Tuning the ionisation energy of CdCl2 (single layer) by biaxial strain in its plane

This workflow looks for the biaxial strain in its plane that brings the ionisation energy of CdCl2 (single layer) to 7.88 eV, allowing a deviation of 0.01 eV, and answers the question with PBEsol calculations in ABINIT. Runs are possible only at the following settings: -1, 0, +1 and +2 %.

The first run, at +2 %, gives 8.00 eV. With the starting setting at the edge of what is available and its result above the target, the search can only proceed in one direction. It moves to 0 %, where the calculation returns 7.93 eV. Following a straight line through the previous two runs, the target should lie near −1.4 %. The nearest setting that can be used is −1 %, and it yields 7.88 eV. This meets the target within the allowed tolerance, and the search ends with three runs in total.